**Locating the biaxial strain in the (001) plane at which SiGeO4 (Cmmm) reached the desired density**

Calculations with rigid-ion Morse in LAMMPS were made to find at which biaxial strain in the (001) plane the density of SiGeO4 (Cmmm) would come to 5.07 g/cm³, with a tolerance of 0.01 g/cm³. Only the settings 0, +0.8, +1.6 and +2.4 % were open to calculation.

The first run, at 0 %, gave 5.14 g/cm³. So far the result had been too high. It is known that stretching a crystal usually lowers its density. The search therefore moved to +0.8 %, and this gave 5.09 g/cm³.

The previous step had fallen short of the target while going in the right direction, so +1.6 % was taken next. It gave 5.03 g/cm³. Although the target of 5.07 g/cm³ lay between the results of the adjacent settings +0.8 % and +1.6 %, neither result fell within the tolerance. +0.8 % came closest, giving 5.09 g/cm³. Interpolating linearly between the two results, the target would have been reached at about +1.07 %.

The complete record of runs, in the order in which they were made, is given in the following table.

```
strain (%)  density (g/cm³)
0                      5.14
0.8                    5.09
1.6                    5.03
```